### Finding the biaxial strain in the (0001) plane that gives Si3Ge4Sn (R3m) a chosen mean nearest-neighbour distance

At which biaxial strain in the (0001) plane does the mean nearest-neighbour distance of Si3Ge4Sn (R3m) reach 2.416 Å, within 0.001 Å? Calculations with LDA in SIESTA answer this. Calculations are available only at -2.25, -1.5, -0.75 and 0 %.

Starting at -2.25 %, the value is 2.407 Å. So far the result is too low, and stretching a crystal usually moves its atoms apart. The search therefore continues with -1.5 %, giving 2.411 Å.

The last two runs, joined by a straight line, point to about -0.56 %. At -0.75 %, the nearest available setting, the value is 2.415 Å. That is close enough to 2.416 Å. The search needed three runs in all.